For Ba3ZrTi2O9 (P4mm), we search for the pressure that gives a volume per atom of 12.74 Å³ within 0.06 Å³, using PBEsol in VASP. For this question, the data set offers runs at 0, 5, 10 and 15 GPa and nowhere else.

We start at 0 GPa and obtain 13.29 Å³. The current value is too high, and pressure lowers the volume per atom. The search therefore continues with 10 GPa, where it finds 12.60 Å³. The target lies between the results at 0 GPa and 10 GPa, so the next run goes to 5 GPa, between them. It gives 12.91 Å³. The search ends without a match. The target of 12.74 Å³ lies between the results for the neighbouring settings 5 GPa and 10 GPa, yet both miss the tolerance. Of the two, 10 GPa comes closest with 12.60 Å³. Linear interpolation puts the target at roughly 7.7 GPa.

This table collects the runs described so far and keeps their order of execution.

```
pressure (GPa)  volume per atom (Å³)
0                              13.29
10                             12.60
5                              12.91
```